Out of 13 crystals that contain boron, which one has a Young's modulus of 527.02 GPa (within 20.00 GPa)? To find out, we calculated the Young's modulus for the candidates one after the other, using PET-MAD-S 1.6 in UPET 0.3.1.

Earlier calculations give us the formation energy of each candidate, listed in the following table.

| candidate | structure | formation energy (eV/atom) |
|---|---|---|
| GaBBi2 | P3m1 | 0.5100 |
| Ga4B2Sb5P | P1 | −0.0023 |
| AlInBSb3 | Cm | 0.0666 |
| TaV3B4 | Cm | −0.8740 |
| Ca2Si3B | R32 | −0.3444 |
| Ga2BP3 | Cmc2_1 | −0.4059 |
| Mg2B | rutile | 0.3788 |
| TaV2B6 | R-3m | −0.7616 |
| AlAuRu3B7 | Pm | −0.0371 |
| Al3B3Sb5P | P3m1 | 0.0955 |
| AlB2PN2 | I-4m2 | −0.7088 |
| Al3GaB2P6 | Cm | −0.4096 |
| ZnCuPd2Ir4B4 | P1 | −0.3385 |

To pick candidates, we used a trend from earlier results for crystals that contain boron. There, a higher formation energy mostly comes with a lower Young's modulus.

The first candidate is Mg2B, and its Young's modulus comes out as 80.00 GPa.

This is lower than we want, so we went to TaV2B6, whose formation energy of −0.7616 eV/atom is lower. We get 520.18 GPa.

This crystal fits the target of 527.02 GPa, and the search ends after two runs.